The aim is to find the strain along [001] under uniaxial stress at which TaW3C2N2 (Cm) has a uniaxial stress of −5.8 GPa, to within 0.8 GPa. Calculations were carried out with PET-MAD-S 1.6 in UPET 0.3.1. Calculations are available only at -1.6, -0.8, +0.8 and +1.6 %.

The first run, at +1.6 %, gives 6.9 GPa.

The result up to this point is too high. Given that more stretching needs more tensile stress, the setting −0.8 % is taken next, and it gives −4.1 GPa.

Continuing beyond the last setting to −1.6 % gives −8.2 GPa, as the previous step had not gone far enough.

The search ends without a setting that satisfies the tolerance. The target, −5.8 GPa, falls between the results for the adjacent settings −1.6 % and −0.8 %. Of these, −0.8 % comes closest, giving −4.1 GPa. Interpolating linearly, the target would be reached at approximately −1.13 %.